This entry finds the strain along [0001] under uniaxial stress at which the band gap of Si3N4 (P6_3/m) reaches 3.944 eV, within 0.030 eV. Calculations with PBEsol in VASP supply each value. Runs are possible at 0, +1, +2 and +3 % only.

The search begins at 0 %, which yields 4.175 eV.

The first result, from a setting at the end of the range, lies above the target. The remaining settings all lie on one side, and the search picks +1 % from them. This run returns 3.957 eV. The run at +1 % meets the target of 3.944 eV with 3.957 eV, after two runs in all.